Sought: the strain along [1-100] under uniaxial stress at which CdSe (wurtzite) has a density of 5.774 g/cm³, within 0.007 g/cm³. Calculations with Stillinger-Weber in LAMMPS. Calculations can be run at -2.4, -1.2, 0, +1.2 and +2.4 % and at no other settings.

At -2.4 % the value is 5.810 g/cm³. Current value: too high. Because stretching a crystal usually lowers its density, the search moves to -1.2 % and obtains 5.777 g/cm³. That matches 5.774 g/cm³ within tolerance, and the search stops here, after two runs.